For Ge9Pb (Imm2), the density is to be brought to 5.997 g/cm³ within 0.007 g/cm³ by choosing the strain along [100] under uniaxial stress. Runs use PET-OMAD-S in UPET 0.3.1. The choice is restricted to -4.5, -3, -1.5 and 0 %.

The search begins at 0 %, which gives 5.862 g/cm³. So far the result is too low. It is known that stretching a crystal usually lowers its density. The search therefore moves to -1.5 %, which gives 5.906 g/cm³.

The last two runs, joined by a straight line, point to about -4.6 %. The run is made at -4.5 %, the nearest setting, and gives 5.996 g/cm³. This lies close enough to the target of 5.997 g/cm³, and the search stops after three runs.

The runs so far, listed in the order in which they were carried out.

| strain (%) | density (g/cm³) |
|---|---|
| 0 | 5.862 |
| -1.5 | 5.906 |
| -4.5 | 5.996 |